# Searching crystals of space group Pm for a wanted formation energy

We are looking for a crystal among 9 crystals of space group Pm whose formation energy is −0.7836 eV/atom to within 0.0600 eV/atom. The formation energy is calculated for one candidate after another, using PBEsol in VASP.

For each candidate we already know the mean atomic mass, as the following table shows.

```
candidate      mean atomic mass (u)
Ta2NbPC2                         85
HgSiH2O4                         37
Mn2Fe2CoNiPt2                    91
MgZn2Al2Si3N8                    25
NaZrAl4                          37
AlGa5N6                          38
MgZn4Cd3O8                       47
MgZnCd2TeS3                      67
MgCd2Te3                        105
```

For crystals of space group Pm, earlier results show that the mean atomic mass and the formation energy mostly rise together, so that a higher mean atomic mass goes with a higher formation energy. We used this trend to pick the next candidate.

First we calculate HgSiH2O4, which gives −1.4426 eV/atom.

That lies below the target, so we move to MgZnCd2TeS3, which has a higher mean atomic mass of 67 u. The calculation gives −0.7527 eV/atom.

With this result the crystal meets the requirement, and the search stops.